We look among 15 crystals of three elements for one whose Debye temperature is 523 K, to within 10 K. Each candidate is calculated separately with MACE-MPA-0 in MACE.

The table lists the volume per atom of every candidate, taken from earlier calculations.

\begin{tabular}{lr}
\hline
candidate & volume per atom (Å³) \\
\hline
Ca3ZnO4 (Pm-3m) & 13.2 \\
TiCrC (P3m1) & 11.2 \\
Y2TeO6 (R-3) & 17.7 \\
TiTa5N3 (Cm) & 13.3 \\
TiTaN2 (Imm2) & 10.3 \\
Ti4NiRu5 (P4/mmm) & 14.2 \\
Ta2CoMo (Heusler) & 15.5 \\
Re2MoO9 (Cmmm) & 15.3 \\
Os4GeSn3 (R3) & 16.8 \\
CaAg2O2 (C2/c) & 18.9 \\
Hf3CrN4 (C2/m) & 11.0 \\
YBO3 (cubic perovskite) & 8.6 \\
Zr3W3C5 (Cm) & 12.5 \\
TiMoN (I4\_1md) & 12.2 \\
NiCu2Pt (I4/mmm) & 12.7 \\
\hline
\end{tabular}

Earlier results on crystals of three elements link the two properties. Where the volume per atom is larger, the Debye temperature is mostly lower, and this guides which candidate to try. The first crystal calculated is TiCrC. Result: 583 K. Too high. So next a crystal with a larger volume per atom: Zr3W3C5, whose volume per atom is 12.5 Å³. It gives 514 K. This is the crystal that was sought, with a value matching 523 K.